At what biaxial strain in the (001) plane does Cu (fcc) have a density of 9.286 g/cm³, to within 0.008 g/cm³? I find out with calculations in the unnamed code, using r2SCAN. Only the settings -2.25, -1.5, -0.75 and 0 % are open to calculation.

At 0 % the result is 9.236 g/cm³.

The value so far is too low. Since stretching a crystal usually lowers its density, I move to -1.5 %, which gives 9.338 g/cm³.

A linear estimate from the last two runs puts the target near -0.74 %. I run at -0.75 %, the closest available setting, and get 9.284 g/cm³.

With this value inside the tolerance, the search is complete after three runs.